We search among 12 crystals of four elements for one with a minimum direct gap of 0.392 eV within 0.070 eV, computing one candidate after the other with PBEsol in VASP 6.6.1. The mean atomic mass is known beforehand for every candidate, as the table shows.

```
candidate,structure,mean atomic mass (u)
KYSO,Pmm2,44.0
ScNbPb2O6,Pmm2,64.8
Cs4NiPtH4,P4/mmm,78.9
Al3GaAs2P2,P-4m2,45.3
Y2AlGaP4,Cm,49.8
Li4YNbO6,C2,25.5
CsSr2AsCl2,P-6m2,75.7
Ba2Ti3PbO9,Cmm2,51.3
MgCd3Sn4O8,P3m1,60.3
MgSnBi2O6,P4/mmm,65.7
In4CdP4S,R3m,72.8
LuScIn2O6,I-42m,54.6
```

For crystals of four elements, earlier results link a higher mean atomic mass mostly to a smaller minimum direct gap. We pick candidates with this in mind.

The search begins with MgCd3Sn4O8 and obtains 0.941 eV. We need a higher mean atomic mass and take In4CdP4S, with 72.8 u. It returns 0.460 eV. That matches the target 0.392 eV within the tolerance, and the search stops at this crystal after two runs.